## Searching crystals of space group P-3m1 for a target bulk modulus

Out of 9 crystals of space group P-3m1, we look for one with a bulk modulus of 142.2 GPa, within 4.0 GPa, and compute the bulk modulus one candidate at a time with MACE-MPA-0 in MACE 0.3.16.

We know the mean nearest-neighbour distance of every candidate from earlier calculations. The table shows them.

| candidate | mean nearest-neighbour distance (Å) |
|---|---|
| TiAl3Co2 | 2.529 |
| Au2PtSnO4 | 2.109 |
| SrCd2Sb2 | 3.014 |
| Ti4Al2CO | 2.277 |
| Ti4In2SiO | 2.461 |
| LiNiSn2 | 2.648 |
| MgCdSe2 | 2.805 |
| SrNbAl2O6 | 1.922 |
| Zr2HfS6 | 2.584 |

We lean on a trend from earlier results. In crystals of space group P-3m1, the ones with a larger mean nearest-neighbour distance mostly show a lower bulk modulus, and that tells us where to look.

The first candidate is Au2PtSnO4, which gives 104.1 GPa.

Since we're below the target, we try SrNbAl2O6, with its smaller mean nearest-neighbour distance of 1.922 Å. It gives 142.8 GPa.

Here we find it: this is the crystal we are after.